Finding the strain along [001] under uniaxial stress that gives AlGa2N3 (Cmc2_1) a chosen density

We want to find the strain along [001] under uniaxial stress at which AlGa2N3 (Cmc2_1) has a density of 5.307 g/cm³, with a tolerance of 0.007 g/cm³. To do this, we run PBEsol calculations in VASP at several settings. Keep in mind that the search is limited to the settings -4.5, -3, -1.5 and 0 %, because runs can only be carried out at these.

Our first calculation is at −4.5 %. The result is 5.351 g/cm³.

The result so far is too high. Since stretching a crystal usually lowers its density, the next setting should lie on the side that corrects this, so we ran −3 %, which gave 5.309 g/cm³.

This meets the target within the tolerance, and the search stops here. All together, two runs were made.